Among 11 crystals with the wurtzite structure, we are looking for one with a lattice parameter a of 2.52 Å, within 0.04 Å. We compute the lattice parameter a for one crystal after another, using GFN1-xTB in tblite 0.8.0.

We don't have to calculate the mean atomic mass. It is already known for all candidates:

| candidate | mean atomic mass (u) |
|---|---|
| BN | 12.4 |
| BeSe | 44.0 |
| GeC | 42.3 |
| CuBr | 71.7 |
| CuCl | 49.5 |
| AgI | 117.4 |
| AlAs | 51.0 |
| GaAs | 72.3 |
| CuI | 95.2 |
| AgCl | 71.7 |
| AlP | 29.0 |

To choose the next candidate, we lean on earlier results for crystals with the wurtzite structure, which show that those with a higher mean atomic mass mostly have a larger lattice parameter a.

The first candidate is CuBr, which gives 4.10 Å. The result exceeds the target. The next choice, BN, has a lower mean atomic mass of 12.4 u and gives 2.55 Å. This result is close enough to 2.52 Å, which makes it the crystal we were after.